Finding the biaxial strain in the (0001) plane at which MoTeSe (P-6m2) has the desired density

The task is to find the biaxial strain in the (0001) plane that gives MoTeSe (P-6m2) a density of 7.72 g/cm³ within 0.02 g/cm³. Each run is an LDA calculation in GPAW. Runs are restricted to the following settings: -1, 0, +1 and +2 %.

Starting at -1 %, the result is 7.94 g/cm³.

So far the value is too high. The next setting follows from the fact that stretching a crystal usually lowers its density, which points to 0 %. Its result is 7.83 g/cm³.

The straight line through the two most recent points crosses the target at about +1.0 %. Running at +1 %, the nearest option, gives 7.71 g/cm³.

At +1 % the result is 7.71 g/cm³, so the target is met after three runs.